We have 12 crystals of three elements. We want one whose electronic permittivity is 5.3, give or take 0.2. The electronic permittivity comes from PBEsol calculations in VASP, one crystal after another.

The table lists the minimum direct gap for each candidate. These values come from earlier calculations.

| candidate | minimum direct gap (eV) |
|---|---|
| YAgSe2 (P3m1) | 1.5 |
| InBN2 (I-42d) | 1.9 |
| ScInO3 (R3c) | 2.8 |
| ZnSiO3 (Amm2) | 2.8 |
| Mg4Te3S (Cm) | 1.8 |
| LiScO2 (P6_3/mmc) | 3.7 |
| NbGaF8 (Cmmm) | 3.5 |
| NaClO3 (P2_1/m) | 5.1 |
| K2SnCl6 (Fm-3m) | 2.4 |
| Zn2SiO4 (Pbam) | 2.3 |
| SrCO3 (R-3c) | 4.8 |
| MgZnO2 (Pc) | 1.9 |

Earlier results for crystals of three elements give a useful rule. A larger minimum direct gap mostly comes with a lower electronic permittivity. So the minimum direct gap guides the choice.

The search begins with ZnSiO3, which gives 2.9. This is too low. So the next crystal should have a smaller minimum direct gap. We take Mg4Te3S, with minimum direct gap 1.8 eV. It gives 5.4. Result: Mg4Te3S, with 5.4. That meets the target. Runs used: two runs.